## Finding the biaxial strain in the plane normal to [001] that gives ScAl3 (Cu3Au type) the wanted shortest interatomic distance

The aim of this search is the biaxial strain in the plane normal to [001] that brings the shortest interatomic distance of ScAl3 (Cu3Au type) to 2.867 Å within 0.001 Å. All runs use LDA in the unnamed code. My runs are restricted to 0, +0.6, +1.2, +1.8, +2.4 and +3 %.

I started at +0.6 %, which gives 2.856 Å. The value so far was too low. Since stretching a crystal usually moves its atoms apart, I moved to +2.4 %, on the side this points to, and obtained 2.871 Å. Fitting a line to the last two runs puts the target at about +1.92 %, so I went to +1.8 % as the nearest setting. It gives 2.866 Å. Since this is within the tolerance, no further runs were needed.